**Screening crystals of two elements by elastic constant C11**

We calculate the elastic constant C11 of 10 crystals of two elements one by one with SCAN in VASP 6.6.1 until one reaches 124.3 GPa within 6.0 GPa.

Earlier calculations provide the mean nearest-neighbour distance of each candidate, listed below.

```
candidate	structure	mean nearest-neighbour distance (Å)
ZnO	zinc blende	1.97
CuPd	CsCl type	2.57
SnTe	rock salt	3.17
InAs	zinc blende	2.64
NaI	rock salt	3.21
RbF	rock salt	2.81
AlAs	zinc blende	2.46
AlSb	wurtzite	2.67
CaF2	fluorite	2.35
CoSi2	fluorite	2.29
```

The choice follows a trend from earlier results for crystals of two elements: where the mean nearest-neighbour distance is larger, the elastic constant C11 is mostly lower.

We start with RbF, which gives 69.8 GPa. To bring the value up, we take AlAs, a crystal with a smaller mean nearest-neighbour distance of 2.46 Å. The result is 119.6 GPa. With this result the crystal matches 124.3 GPa, and the search stops after two runs.